For a set of 10 crystals that contain beryllium, a candidate with a heat capacity at 300 K of 19.20 J/(K·mol of atoms), within 0.20 J/(K·mol of atoms), was sought. The calculations were performed with UPET 0.3.1 and PET-OMAD-S, one candidate at a time.

Below, the mean nearest-neighbour distance known from earlier calculations is tabulated for each of the candidates.

```
candidate	mean nearest-neighbour distance (Å)
ZnBe3Se4 (P-43m)	2.262
Ti4BeRu3 (Im-3m)	2.620
BeCu (CsCl type)	2.308
Be2SeS (P-4m2)	2.140
LiBeAs (P4/nmm)	2.418
LiBeSb (P4/nmm)	2.620
Be5Pt (F-43m)	2.218
ZnBeTe2 (P-4m2)	2.497
BeO (wurtzite)	1.645
Be2TeSe (I-42d)	2.285
```

Earlier results for crystals that contain beryllium show that those with a larger mean nearest-neighbour distance mostly have a higher heat capacity at 300 K. This trend was used to guide the choice of candidates.

A value of 21.14 J/(K·mol of atoms) was obtained for the first candidate, BeCu.

A crystal with a smaller mean nearest-neighbour distance was required, since the result was too high. For Be2SeS, with 2.140 Å, the calculation yielded 19.11 J/(K·mol of atoms).

Agreement within the tolerance was thereby obtained, and the search among the crystals was ended after two runs.